This section follows a search among 13 crystals of space group P2_1/m for a density of 3.4 g/cm³, within 0.3 g/cm³, in which the candidates are calculated one at a time with PBE in VASP 6.6.1. What is known in advance is the mean atomic mass of each candidate, set out below.

<table>
<tr><th>candidate</th><th>mean atomic mass (u)</th></tr>
<tr><td>BN</td><td>12.4</td></tr>
<tr><td>ScS</td><td>38.5</td></tr>
<tr><td>Sb</td><td>121.8</td></tr>
<tr><td>RbPd</td><td>95.9</td></tr>
<tr><td>Ge2Sn</td><td>88.0</td></tr>
<tr><td>NaOs</td><td>106.6</td></tr>
<tr><td>YTaP2</td><td>83.0</td></tr>
<tr><td>Ga</td><td>69.7</td></tr>
<tr><td>SnO</td><td>67.4</td></tr>
<tr><td>Sr</td><td>87.6</td></tr>
<tr><td>Si</td><td>28.1</td></tr>
<tr><td>Bi</td><td>209.0</td></tr>
<tr><td>Ag</td><td>107.9</td></tr>
</table>

The candidates are chosen with a rule drawn from earlier results for crystals of space group P2_1/m, in which those with a higher mean atomic mass have mostly shown a higher density.

1. We begin with Si, for which the calculation gives 2.9 g/cm³.
2. This is too low, so a crystal with a higher mean atomic mass comes next: ScS, whose mean atomic mass is 38.5 u. It gives 3.6 g/cm³.

This meets the target 3.4 g/cm³ within the tolerance, and the search among the crystals concludes after two runs.